### Search for a prescribed maximum zone-centre phonon frequency without LO shift among crystals of two elements

PET-OMat-S calculations in UPET 0.3.1, one candidate at a time, are used to find which of 9 crystals of two elements reaches a maximum zone-centre phonon frequency without LO shift of 400.09 cm⁻¹ within 10.00 cm⁻¹. Previously calculated mean nearest-neighbour distances of the candidates are given below.

```json
[
  {"candidate": "PbTe", "structure": "NiAs type", "mean nearest-neighbour distance (Å)": 3.31},
  {"candidate": "La3Al", "structure": "Cu3Au type", "mean nearest-neighbour distance (Å)": 3.52},
  {"candidate": "AlMo3", "structure": "Cu3Au type", "mean nearest-neighbour distance (Å)": 2.80},
  {"candidate": "MgAl", "structure": "Fd-3m", "mean nearest-neighbour distance (Å)": 2.94},
  {"candidate": "TaNb2", "structure": "Fmmm", "mean nearest-neighbour distance (Å)": 2.86},
  {"candidate": "PtBi", "structure": "NiAs type", "mean nearest-neighbour distance (Å)": 2.85},
  {"candidate": "Pt3S4", "structure": "Fd-3m", "mean nearest-neighbour distance (Å)": 2.37},
  {"candidate": "Li2F", "structure": "CdI2 type", "mean nearest-neighbour distance (Å)": 2.03},
  {"candidate": "EuAl4", "structure": "I4/mmm", "mean nearest-neighbour distance (Å)": 2.75}
]
```

Among crystals of two elements, a larger mean nearest-neighbour distance has mostly gone with a lower maximum zone-centre phonon frequency without LO shift in earlier results, and this guides the search.

1. EuAl4 is tried first, with a maximum zone-centre phonon frequency without LO shift of 379.51 cm⁻¹.
2. Since the value lies below the target, we turn to Pt3S4, whose mean nearest-neighbour distance is smaller at 2.37 Å. It gives 398.01 cm⁻¹.

This crystal meets the target of 400.09 cm⁻¹, ending the search after two runs.